### Choosing the share of Se replaced by Te that gives InCuSeS (P1) its target density

Which share of Se replaced by Te gives InCuSeS (P1) a density of 5.37 g/cm³, within 0.01 g/cm³? Runs with HSE06 in the unnamed plane-wave code settle this. The runs are restricted to 0, 25, 50, 75 and 100 %, and no other settings are available.

Starting at 100 %, the calculation gives 5.45 g/cm³.

The first run, at the outermost setting, gave a value that is too high. With that, the search can only move in one direction. Next comes 50 %, with a result of 5.33 g/cm³.

A straight line through the last two runs reaches the target at about 67 %. The nearest available setting is 75 %, which gives 5.39 g/cm³.

Neither 50 % nor 75 % gives a result within the tolerance, although the target of 5.37 g/cm³ lies between them and no setting exists in between. The closest result is that of 75 %, namely 5.39 g/cm³. A straight line through the two results meets the target at about 67 %.